### How the biaxial strain in the (110) plane controls the volume per atom of TiRh (P4/mmm)

We want the biaxial strain in the (110) plane at which TiRh (P4/mmm) has a volume per atom of 14.915 Å³, give or take 0.020 Å³. To find it we run PBE calculations with ABINIT 10.8.3. Now, runs can be done at -3, -2, -1 and 0 %, but not at any other setting.

Beginning at 0 %, the result is 15.010 Å³. The value so far is too high, and since stretching a crystal usually gives it more volume, the next setting to try is -1 %, which gives 14.905 Å³. So we have hit the target of 14.915 Å³ within the tolerance, and it took two runs in total.